**Selecting a crystal from crystals that contain lead by its effective electron mass**

In this protocol the effective electron mass of 13 crystals that contain lead is calculated one crystal after the other with LAK in VASP 6.6.1 until one of them reaches 1.27 mₑ within 0.04 mₑ. The crystal structures were taken from an earlier relaxation with PBEsol. The following table lists the band gap of each candidate, as known from earlier calculations.

| candidate | band gap (eV) |
|---|---|
| ScPb2BiO6 (P4/mmm) | 0.56 |
| SnPbO3 (cubic perovskite) | 2.63 |
| Cd2GePbO6 (R3) | 0.67 |
| Ba3Pb2O7 (I4/mmm) | 0.76 |
| WGePbO6 (P2) | 3.84 |
| SiSnPb2O8 (P2) | 0.60 |
| TiSnPb2O6 (P4mm) | 2.24 |
| Zn4PbSe5 (R3m) | 1.01 |
| SnPbBi2O6 (R-3) | 1.96 |
| Y2SnPbO6 (R-3) | 3.69 |
| CdPb3Te4 (R-3m) | 0.58 |
| Cs2CdPbBr6 (Fm-3m) | 2.60 |
| Sr2TiPbO6 (I4/m) | 2.32 |

Among crystals that contain lead, a larger band gap has in earlier results mostly gone together with a larger effective electron mass. The search uses this to decide which candidate to try. For Zn4PbSe5, with which the search opens, the result is 1.01 mₑ. This is too low, so the next candidate should have a larger band gap. We choose SnPbBi2O6, whose band gap is 1.96 eV, and obtain 0.62 mₑ. The result for SnPbBi2O6 moved away from the target, contrary to the rule of thumb, so the band gap is evidently not the only factor. The search continues nonetheless. To raise the value toward the target, a crystal with a larger band gap is chosen next: WGePbO6, at 3.84 eV, which gives 1.25 mₑ. Since the value falls inside the tolerance, the search ends here with this crystal as the one sought.